The aim is to find the biaxial strain in the (001) plane at which ZrTi2Pb3O9 (Pm) has a density of 7.93 g/cm³, within 0.01 g/cm³. The runs were made with PBEsol in VASP. Runs are possible at 0, +0.75, +1.5 and +2.25 %, and not at any setting in between.

The first run, at 0 %, gives 8.01 g/cm³. Here the value is too high, and stretching a crystal usually lowers its density. This points to +0.75 % as the next setting, which yields 7.94 g/cm³. This is close enough to the target to fall within the tolerance, and the search finishes with two runs.